Goal: find the biaxial strain in the (10-10) plane at which the volume per atom of GaIn3O6 (R32) reaches 12.17 Å³, within 0.01 Å³. Calculations with PBEsol in VASP are used to answer this. Only 0, +0.75, +1.5 and +2.25 % are available as settings for the runs.

Run 1, at +2.25 %, comes out at 12.27 Å³. Because stretching a crystal usually gives it more volume, a value that is too high means stepping toward +0.75 %. Result: 12.07 Å³. The target should fall at about +1.50 %, going by a straight line through the last two runs. +1.5 % is the nearest available choice and gives 12.17 Å³. Close enough to 12.17 Å³. Done after three runs.